### Matching a target energy above the bulk across sheets that contain platinum

Which of 13 sheets that contain platinum has an energy above the bulk of 0.45 J/m², within 0.01 J/m²? We calculate the energy above the bulk one candidate at a time with PET-MAD-S 1.6+D3(BJ) in UPET. Previous calculations supply the mean nearest-neighbour distance for all candidates. We list them here.

| candidate | form | mean nearest-neighbour distance (Å) |
|---|---|---|
| Pt2SnS6 | 2 layers | 2.411 |
| HfPtSe2S2 | single layer | 2.474 |
| HfPt2S6 | single layer | 2.411 |
| Pt2SnSe4S2 | single layer | 2.470 |
| ZrPtSe2S2 | single layer | 2.476 |
| PtSnSe2S2 | 3 layers | 2.480 |
| PtO2 | 3 layers | 2.029 |
| TiPt2Se4S2 | single layer | 2.441 |
| HfPtSe4 | single layer | 2.573 |
| PdPt3S8 | 2 layers | 2.385 |
| HfPtS4 | 2 layers | 2.430 |
| ZrPtSn2Se8 | single layer | 2.606 |
| Hf4PtSe2S8 | 2 layers | 2.512 |

Among sheets that contain platinum, a larger mean nearest-neighbour distance mostly goes with a lower energy above the bulk, according to earlier results. This guides which candidate we try. For HfPtSe4, the first candidate, we get 0.37 J/m². Too low, so we pick Pt2SnS6, with a smaller mean nearest-neighbour distance of 2.411 Å, and get 0.38 J/m². Since the value is too low, we try PtO2, which has a smaller mean nearest-neighbour distance (2.029 Å). It gives 0.45 J/m². That makes this crystal the one we want, and we stop here.